**Density of Rb2TeCl6 (Fm-3m) as a function of share of Cl replaced by Br**

This search determines the share of Cl replaced by Br that gives Rb2TeCl6 (Fm-3m) a density of 3.71 g/cm³ within 0.05 g/cm³. Each run is an LDA calculation in the unnamed code. Results can be obtained for 0, 16.7, 50, 83.3 and 100 %, and for no setting in between or beyond.

Starting at 0 %, the result is 3.51 g/cm³.

Starting from an extreme setting gave a value that is too low. That leaves settings on one side only, and the next run, with 16.7 %, gives 3.70 g/cm³.

The value falls inside the tolerance, which ends the search.